Finding the share of Ni replaced by Ag for a target volume per atom in MgNiSb (half-Heusler)

The workflow varies the share of Ni replaced by Ag for MgNiSb (half-Heusler). It stops when the calculated volume per atom is within 0.2 Å³ of 22.5 Å³. All runs use PET-OMAD-S in UPET. The available settings are limited to 0, 25, 50, 75 and 100 %.

Run one uses 0 %. It yields 18.1 Å³. The first run used the setting at one end of the range, and its value is too low. Only settings on one side of it remain. The next run uses 25 %. It gives 19.1 Å³. More change in the same direction is needed. The next run uses 75 %. It yields 21.4 Å³. A linear estimate from the last two runs puts the target near 99 %. The closest setting that can be used is 100 %. It gives 22.6 Å³. The target of 22.5 Å³ is reached within the tolerance. The search stops after four runs.